**Screening crystals of space group Pm for a target volume per atom**

The task is to find, among 13 crystals of space group Pm, a crystal whose volume per atom is 10.823 Å³ to within 0.600 Å³. Each candidate is calculated in turn with PBEsol, using VASP. For each candidate we already know the mean atomic mass, as listed below.

```
candidate     mean atomic mass (u)
Al3BN4                        18.5
Ti5Ir6Mo                     124.1
NiPd2RuGe4                    82.9
Ni2Ru2SiGe3                   70.7
CoNiPdPt                     104.8
SiGeSn2O8                     38.8
TaNb3BiAsP2                  100.7
AlGaIn3As2P3                  68.4
Ta2TeSe2                     129.5
In4Au4Sn3Sb                  143.8
TiNb5Cr2C4                    55.4
ZrTi2Ni2Si3                   48.6
Ga7BN8                        38.2
```

The choice of candidates is guided by earlier results for crystals of space group Pm, in which a higher mean atomic mass mostly comes with a larger volume per atom.

The calculation for Ti5Ir6Mo, our first candidate, yields 14.680 Å³. Since we are above the target, the next candidate should have a lower mean atomic mass. We choose NiPd2RuGe4, whose mean atomic mass is 82.9 u, and get 14.790 Å³. The result for NiPd2RuGe4 moved away from the target, against the rule of thumb, so the mean atomic mass is not all that counts. We continue the search. Because the value is above the target, we look for a lower mean atomic mass and take ZrTi2Ni2Si3 (48.6 u). Its result is 14.258 Å³. Because the value is above the target, we look for a lower mean atomic mass and take Al3BN4 (18.5 u). Its result is 9.292 Å³. A straight line through the last two results puts the target at a mean atomic mass of about 27.8 u. Of the candidates left, Ga7BN8 is closest, at 38.2 u. It gives 10.533 Å³. With this result the search is over, because this crystal is the one being sought.